# Target volume per atom of V3Co2NiSi3 (P3m1) via control of strain along [1-100] under uniaxial stress

This search determines the strain along [1-100] under uniaxial stress that brings the volume per atom of V3Co2NiSi3 (P3m1) to 13.69 Å³, within 0.01 Å³. Calculations use MACE-MPA-0 and are performed in MACE. Runs are available only at the following settings: -0.8, 0, +0.8 and +1.6 %.

Starting at 0 %, the result is 13.65 Å³. As stretching a crystal usually gives it more volume, a value that is too low indicates on which side to continue. The next run uses +1.6 % and yields 13.73 Å³. A straight line through the two most recent results crosses the target at approximately +0.80 %. Calculated at +0.8 %: 13.69 Å³. The search is terminated: the tolerance is satisfied after three runs.

Each run described above appears below, ordered by time of execution.

\begin{tabular}{lr}
\hline
strain (\%) & volume per atom (Å³) \\
\hline
0 & 13.65 \\
1.6 & 13.73 \\
0.8 & 13.69 \\
\hline
\end{tabular}